Identification of a crystal of prescribed minimum direct gap among crystals of space group Cm

To find which of 12 crystals of space group Cm has a minimum direct gap of 4.43 eV within 0.10 eV, calculations with PBE0@PBE in GPAW 26.7.0 were carried out candidate by candidate. Relaxation of the crystal structures had been carried out with PBEsol before these calculations. Each candidate's mean atomic mass, known beforehand, is shown below.

```
candidate	mean atomic mass (u)
Si5Ge3	44.79
AlIn3O6	46.74
Ga3InP4	55.99
Ga3AsP2	57.67
Mg3CdO4	31.17
Cd4TeS3	84.18
Zn2Be2Te3S	70.46
Al2InN3	35.13
In7As3P4	82.31
Y2SiGeO7	35.50
Y2Al3GaN6	34.38
KPTeH2O3	30.96
```

Among crystals of space group Cm, a higher mean atomic mass has been found in earlier results to go mostly with a smaller minimum direct gap, and the choice of candidates was guided accordingly. The first candidate is Si5Ge3, whose minimum direct gap was calculated as 2.03 eV. As the value fell short of the target, KPTeH2O3, whose mean atomic mass is lower at 30.96 u, was calculated next and gave 4.89 eV. According to a linear estimate, a mean atomic mass of about 33.18 u is required. The nearest candidate left is Y2Al3GaN6, at 34.38 u, which gave 4.39 eV. This crystal was therefore identified as the one sought, after three runs.